Goal: find among 16 crystals that contain germanium a crystal whose mean nearest-neighbour distance is 2.65 Å, within 0.03 Å. Each candidate was calculated separately with PBEsol in GPAW. The candidates and their already known mean atomic masses were as follows.

| candidate | structure | mean atomic mass (u) |
|---|---|---|
| Ge5Sn | Cm | 80 |
| Si2GeSnC4 | Pm | 37 |
| Ge5Te2Se2S | Cm | 81 |
| Al2GeSe | I-42d | 51 |
| Pd3Pt3Si2Ge | P-6 | 115 |
| Zr2Si3Ge | Amm2 | 57 |
| Si3Ge5Pb3C | P3m1 | 90 |
| SiGe2Sn | Cm | 73 |
| GeSn2Te2Se | P3m1 | 107 |
| ZrTiSiGe | P2_1/m | 60 |
| W2MoSi5Ge | Cm | 75 |
| MoGeS4 | Imma | 49 |
| GeSn3O8 | P2/m | 46 |
| La2Ru6Si3Ge | P-6m2 | 87 |
| GeO2 | C2/c | 35 |
| ScAuGe | P6_3mc | 105 |

Earlier results had shown that, for crystals that contain germanium, the mean atomic mass and mean nearest-neighbour distance mostly rise together, a higher mean atomic mass going with a larger mean nearest-neighbour distance. This informed the choice.

The first candidate was W2MoSi5Ge, and its mean nearest-neighbour distance came out as 2.60 Å.

This was too low, so a crystal with a higher mean atomic mass came next: Ge5Sn, whose mean atomic mass is 80 u. It gave 2.49 Å.

The result for Ge5Sn moved away from the target, against the rule of thumb, so the mean atomic mass was not all that counted. The search went on. Since the result was too low, we chose Si3Ge5Pb3C, with a higher mean atomic mass (90 u). Its result was 2.41 Å.

Si3Ge5Pb3C did not follow the rule of thumb: its result lay further from the target. The mean atomic mass was not all that mattered, so we kept going. Since the result was too low, we chose GeSn2Te2Se, with a higher mean atomic mass (107 u). Its result was 2.94 Å.

Joining the last two results by a straight line gave a mean atomic mass of about 98 u. We took ScAuGe, the nearest remaining candidate at 105 u, and got 2.66 Å.

That matched the target of 2.65 Å, and no further crystals were checked.